**Selection from crystals that contain iron by maximum zone-centre phonon frequency without LO shift**

To identify which of 9 crystals that contain iron reaches a maximum zone-centre phonon frequency without LO shift of 384.6 cm⁻¹ within 6.0 cm⁻¹, the maximum zone-centre phonon frequency without LO shift is calculated candidate by candidate with MACE-MPA-0 as implemented in MACE. The following table gives the mean atomic mass of every candidate, which is known in advance.

```
candidate	mean atomic mass (u)
Fe2CoPt (Amm2)	91.43
Fe2Ni9Pd (Cmmm)	62.20
Fe4Co3Pt (P4/mmm)	74.41
FePd3 (Pmmn)	93.78
FeSi (P2_13)	41.97
MnFeNiPt (P4/mmm)	91.14
MnFeNi6 (Fm-3m)	57.87
InFeNiO4 (R3m)	41.91
MnFeCo2Ni4 (P-4m2)	57.93
```

Earlier results indicate that, within crystals that contain iron, the maximum zone-centre phonon frequency without LO shift mostly falls as the mean atomic mass rises: those with a higher mean atomic mass have a lower maximum zone-centre phonon frequency without LO shift. The search was directed on this basis.

The first candidate is InFeNiO4, for which a maximum zone-centre phonon frequency without LO shift of 524.4 cm⁻¹ is obtained.

To lower the result, a crystal with a higher mean atomic mass is selected: Fe4Co3Pt (74.41 u). Its calculation yields 257.6 cm⁻¹.

A straight line through the last two results places the target at a mean atomic mass of about 58.94 u. Of the remaining candidates, MnFeCo2Ni4 comes nearest (57.93 u) and gives 258.7 cm⁻¹.

This result is too low, so a crystal with a lower mean atomic mass is taken next: FeSi, with a mean atomic mass of 41.97 u. It gives 382.1 cm⁻¹.

This crystal is therefore the one that was sought, and the search was concluded after four runs.